# Screening crystals of space group P-4m2 that contain oxygen for a wanted elastic constant C12

Task: find which of 14 crystals of space group P-4m2 that contain oxygen has an elastic constant C12 of 11.55 GPa within 2.00 GPa, calculating the elastic constant C12 with MACE-MPA-0 in MACE for one candidate at a time. Each candidate's mean nearest-neighbour distance, taken from earlier calculations, is listed below.

```
candidate    mean nearest-neighbour distance (Å)
ZnCuO2                                      1.99
Zn3CdO4                                     2.04
MgCdO2                                      2.06
HfGeO4                                      1.94
MgZnO2                                      1.99
Cs2K3AgTeO2                                 2.68
MgHgO2                                      2.07
MgZnCd2O4                                   2.06
Cd2SeO                                      2.41
Cs2K3CuTeO2                                 2.62
ZnCdO2                                      2.07
Zn2SeO                                      2.20
Zn3CdTe2O2                                  2.33
Na3Ag3I2O2                                  2.51
```

Among crystals of space group P-4m2 that contain oxygen, a larger mean nearest-neighbour distance has mostly gone with a lower elastic constant C12 in earlier results, and the choice follows this. The first run, for ZnCuO2, gives 67.27 GPa. Too high, hence Zn2SeO, with mean nearest-neighbour distance 2.20 Å, which is larger. It gives 53.50 GPa. Above the target, so a larger mean nearest-neighbour distance is needed: Cd2SeO, at 2.41 Å, gives 51.45 GPa. Too high. Next is Cs2K3CuTeO2, whose mean nearest-neighbour distance is larger (2.62 Å). Result: 10.93 GPa. So this crystal is the one sought.